**Search over pressure for a target band gap in Rb2O (antifluorite)**

The target is a band gap of 2.690 eV for Rb2O (antifluorite), within 0.010 eV. To find the pressure that gives it, runs with HSE06 in VASP were made. For this search, the permitted settings are 0, 0.5, 1, 1.5 and 2 GPa and no others.

A first run at 0 GPa results in 2.648 eV. A value that is too low, from a first run at an extreme setting, leaves settings on one side only. Next in line was 1 GPa, which gave 2.779 eV. The last two runs, joined by a straight line, point to about 0.32 GPa. Taking the nearest setting, 0.5 GPa, gives 2.716 eV. Although 2.690 eV lies between the results for 0 GPa and 0.5 GPa, two neighbouring settings, neither is within the tolerance, and the search stops without a match. The nearer is 0.5 GPa, giving 2.716 eV. Linear interpolation between them reaches the target at about 0.31 GPa.

In the table that follows, each run is given in the order in which it was performed.

```
pressure (GPa)  band gap (eV)
0                       2.648
1                       2.779
0.5                     2.716
```